The question is which of 10 crystals that contain cadmium has a formation energy of -0.775 eV/atom, within 0.070 eV/atom. We calculate the formation energy for one candidate at a time, with r2SCAN in the unnamed code. For each candidate, the mean nearest-neighbour distance is known from previous calculations, as listed here.

| candidate | structure | mean nearest-neighbour distance (Å) |
|---|---|---|
| HfCd2SnO6 | C2/m | 2.083 |
| Cd2SeO | P-4m2 | 2.383 |
| Cd3Hg3Te2SeS3 | P31m | 2.621 |
| Al2Cd3SnO8 | Cm | 1.976 |
| AlGa2Cd3Bi3Te3 | Cc | 2.739 |
| Cd2Cu4Si2Te7Se | P1 | 2.530 |
| CdTe | NiAs type | 3.053 |
| ZnCdSn2As2P2 | P1 | 2.470 |
| ZnCdSnO4 | Pmc2_1 | 2.058 |
| Zr2CdPbS6 | Pmm2 | 2.500 |

Earlier results for crystals that contain cadmium show that those with a larger mean nearest-neighbour distance mostly have a higher formation energy. This guides the choice of the next candidate.

For ZnCdSnO4, the first candidate, the formation energy is -1.576 eV/atom.

That is too low, so a crystal with a larger mean nearest-neighbour distance is next: Cd2SeO, with a mean nearest-neighbour distance of 2.383 Å. It gives -0.912 eV/atom.

A straight line through the two latest points gives a mean nearest-neighbour distance of about 2.450 Å. The nearest candidate left is ZnCdSn2As2P2 (2.470 Å), which gives -0.222 eV/atom.

The search ends here without a match. The results so far and the rule that guided the search indicate that the wanted crystal should have a mean nearest-neighbour distance between 2.383 Å and 2.470 Å, but none of the untried candidates falls in that range. The closest result came from Cd2SeO, with -0.912 eV/atom. In all, three runs were made.